At which pressure does the density of Rh (fcc) reach 12.77 g/cm³, within 0.05 g/cm³? Calculations with PET-OMAD-S in UPET answer this. The data set covers 0, 5, 10 and 15 GPa and no other settings.

We start at 0 GPa. This gives 12.68 g/cm³. The current value is too low. The next setting is 5 GPa, because pressure raises the density. The result is 12.92 g/cm³. The results for 0 GPa and 5 GPa lie on either side of 12.77 g/cm³. No setting lies between them. Neither result is within the tolerance. The best one is 0 GPa, which gives 12.68 g/cm³. A straight line gives about 1.9 GPa for the target.